## Screening crystals that contain gallium by formation energy

We ask which of 9 crystals that contain gallium has a formation energy of -0.287 eV/atom, within 0.010 eV/atom. We compute the formation energy for one candidate at a time with PBE+D3 in CP2K.

The following table gives the known mean atomic mass for all candidates.

```
candidate	structure	mean atomic mass (u)
GaAlP2	P3m1	39.66
Ga2TeSe	R3m	86.50
Ga2Au	antifluorite	112.14
Ga2In2AsP3	Pm	67.12
Ga2SbAs	P-4m2	84.03
GaInAs2	Pmc2_1	83.60
AlGaIn2Sb4	P-4m2	101.67
GaInTeSe	R3m	97.78
GaIn2Sb2As	Imm2	102.97
```

Among crystals that contain gallium, those with a higher mean atomic mass mostly have a higher formation energy, according to earlier results. The search uses this trend. The first candidate is Ga2SbAs. Its formation energy comes out as -0.238 eV/atom. Since the value is above the target, we try Ga2In2AsP3, with a lower mean atomic mass of 67.12 u. This gives -0.326 eV/atom. This falls short of the target. The next candidate has a higher mean atomic mass. We choose GaInAs2, with 83.60 u, which yields -0.289 eV/atom. GaInAs2 meets the target with -0.289 eV/atom. The search took three runs.